Which biaxial strain in the (0001) plane gives MoP (WC type) the wanted Fermi velocity

This search sought the biaxial strain in the (0001) plane giving MoP (WC type) a Fermi velocity of 6.03 ×10⁵ m/s, within 0.03 ×10⁵ m/s. All runs used PBE with Elk. Runs were possible only at -2.25, -1.5, -0.75 and 0 %.

At -2.25 %, the first run gave 6.58 ×10⁵ m/s. An initial value above the target, obtained at the limit of the range, left settings on only one side to try. Next was -0.75 %: 6.24 ×10⁵ m/s.

From a straight line through the last two points, the target lay at about +0.18 %. A run at the nearest available setting, 0 %, returned 6.02 ×10⁵ m/s. This was close enough to 6.03 ×10⁵ m/s to end the search. In total it took three runs.